In2Ag (I4/mcm): solving for the biaxial strain in the (001) plane at a given volume per atom

For In2Ag (I4/mcm), which biaxial strain in the (001) plane brings the volume per atom to 21.46 Å³, within 0.03 Å³? Each trial is a PBEsol calculation in VASP 6.6.1. The available settings are -1, -0.5, 0, +0.5 and +1 %. There are no runs at any other setting.

At 0 %, the result is 21.77 Å³.
The value so far is too high. Since stretching a crystal usually gives it more volume, the next setting to try is -0.5 %, on the side that this points to. It gives 21.63 Å³.
A straight line through the last two runs reaches the target at about -1.11 %. The nearest available setting is -1 %, which gives 21.48 Å³.
That meets the target of 21.46 Å³ within the tolerance, which ends the search.